At what share of Mg replaced by Zn does Mg3As2P4 (P-43m) get a density of 4.233 g/cm³, within 0.070 g/cm³? Calculations with r2SCAN in the unnamed plane-wave code answer that. Runs were only possible at 0, 33.3, 66.7 and 100 %, so the answer is limited to those points.

Starting at 0 %, the result is 2.852 g/cm³. With the first run at the end of the range already too low, the search could only move one way. Running 66.7 % gave 3.766 g/cm³.

Continuing in the same direction to 100 % gives 4.268 g/cm³. That is within tolerance of the target, so the search stops here. To hit 4.233 g/cm³ exactly, interpolation between runs suggests about 97.7 %.